This part of the data set asks which of 8 crystals of three elements has a volume per atom of 13.896 Å³, within 0.300 Å³. The volume per atom is calculated for one candidate at a time with PBEsol in VASP.

The search uses the mean atomic mass of each candidate, already known and given in this table.

| candidate | structure | mean atomic mass (u) |
|---|---|---|
| LaHfN2 | R-3m | 86.35 |
| Fe2Se2S | C2 | 60.34 |
| GaB12C2 | R-3m | 14.90 |
| Ca4H7F | P-43m | 15.53 |
| Li2AgGe | F-43m | 48.59 |
| Ni2PtSi6 | I4/mmm | 53.44 |
| K2Sb4S7 | C2/c | 60.74 |
| AlB2Sb3 | P3m1 | 68.98 |

Earlier results for crystals of three elements show that those with a higher mean atomic mass mostly have a larger volume per atom. This guides the choice of candidates.

The search starts with AlB2Sb3, whose volume per atom turns out to be 21.227 Å³. Too high, so the next choice is Ni2PtSi6, whose mean atomic mass is lower (53.44 u). The result is 14.021 Å³. The search stops here, since this crystal is the one that was looked for.